Target: an in-plane stress of -3.842 GPa (within 0.400 GPa) for Sc4Ga2PtIr (R-3m). The biaxial strain in the (0001) plane is varied and each setting is calculated with PBEsol in Quantum ESPRESSO. The answer is limited to the computed settings, which are -1.6, -0.8, +0.8 and +1.6 %.

First run: +0.8 %, giving 1.747 GPa. The current result is too high, and more stretching needs more tensile stress. The search therefore moves to -0.8 %. This gives -1.879 GPa. By linear estimate from the last two runs, the target lies near -1.67 %. The run at -1.6 %, the closest setting available, gives -3.809 GPa. The result lies within the tolerance, and the search stops here.